Our goal: tune the biaxial strain in the (0001) plane until the band gap of GaInCu2O4 (P-3m1) comes to 0.398 eV, to within 0.003 eV. Each run is a PBE calculation done in Quantum ESPRESSO. The list of possible settings is short: -2.4, -1.2, 0, +1.2 and +2.4 %. Nothing outside that list can be run.

The first run is at 0 %, and it gives 0.364 eV.

The result is too low, and we need a second point to know which way to move. At -1.2 % we get 0.392 eV.

The last step helped but didn't go far enough. At -2.4 %, further along, we get 0.406 eV.

The settings -2.4 % and -1.2 % are next to each other, and the target of 0.398 eV falls between their results. Neither is close enough. The better of the two is -1.2 %, giving 0.392 eV. If we join the two results with a straight line, it reaches the target at about -1.7 %.